Control of the volume per atom of GdC2 (I4/mmm) by the biaxial strain in the (001) plane

For GdC2 (I4/mmm), we search for the biaxial strain in the (001) plane that gives a volume per atom of 15.049 Å³, within 0.070 Å³, using SevenNet-0 as implemented in SevenNet. We compute this quantity only at -2.4, -1.2, 0, +1.2 and +2.4 %.

We start at +2.4 % and obtain 15.197 Å³. The value so far is too high. Since stretching a crystal usually gives it more volume, the next run uses 0 %, which gives 14.540 Å³.

The runs at 0 % and +2.4 % enclose the target. A run at +1.2 %, in between, gives 14.865 Å³. The search ends without a match. Setting +2.4 % gives the closest result, 15.197 Å³, while the target of 15.049 Å³ falls between the values for +1.2 % and +2.4 %. Interpolating linearly, we estimate that the target corresponds to about +1.9 %.